At what pressure does the volume per atom of YAl2Si2 (P-3m1) reach 19.19 Å³, within 0.08 Å³? Calculations with PBEsol in the unnamed plane-wave code answer this. Calculations can be run at 0, 2, 4, 6 and 8 GPa and at no other settings.

The search starts at 0 GPa. The result there is 19.62 Å³. So far the result is too high. Since pressure lowers the volume per atom, the search moves to 2 GPa. The value there is 19.18 Å³.

This lies close enough to the target of 19.19 Å³. The search stops after two runs. By interpolation, exactly 19.19 Å³ corresponds to about 1.95 GPa.